**Screening crystals that contain vanadium for a given density**

Using the unnamed code with PBEsol, the density is calculated for candidates from 14 crystals that contain vanadium, one at a time, until one reaches 6.55 g/cm³ within 0.20 g/cm³. The candidates, with their previously known mean atomic masses, are these:

| candidate | structure | mean atomic mass (u) |
|---|---|---|
| V3Mo | P4/mmm | 62.2 |
| Nb2VC | P6_3/mmc | 62.2 |
| Hf2TiVSi4 | Pmm2 | 71.0 |
| V2WCN2 | P3m1 | 54.3 |
| VNiAsO6 | Cc | 31.2 |
| VGe | P2_13 | 61.8 |
| Nb2VC3 | P-3m1 | 45.5 |
| Ti2VCN2 | I4mm | 31.1 |
| V2O3 | Ia-3 | 30.0 |
| Ti2VWSi4 | Pmm2 | 55.4 |
| Ti2NbVN4 | Cmmm | 37.0 |
| TaVS5 | Pm | 56.0 |
| Sc2TaVO8 | I-4 | 37.5 |
| VRu | CsCl type | 76.0 |

In earlier work on crystals that contain vanadium, those with a higher mean atomic mass were mostly found to have a higher density. Candidates are picked with this in mind.

1. The search starts with VGe, which gives 7.35 g/cm³.
2. The result lies above the target. The next choice, Ti2VWSi4, has a lower mean atomic mass of 55.4 u and gives 6.52 g/cm³.

The search stops at Ti2VWSi4, whose value of 6.52 g/cm³ meets the target of 6.55 g/cm³. In all, two runs were needed.